The aim is to find the pressure at which the lattice parameter a of Cd2TeSe (P-6m2) reaches 4.088 Å, within 0.007 Å. This is determined by calculations with PBE in VASP 6.6.1. Runs can be carried out at 0, 1.5, 3, 4.5 and 6 GPa only.

The first run, at 0 GPa, gives 4.206 Å. The present value is too high. As pressure usually shortens the lattice parameters, the appropriate next setting is 3 GPa. The calculation at this setting gives 4.127 Å. From the last two points, a linear estimate puts the target at roughly 4.5 GPa. Using 4.5 GPa, the nearest available setting, the calculation gives 4.092 Å. The deviation from 4.088 Å is within the tolerance. The search is therefore complete after three runs.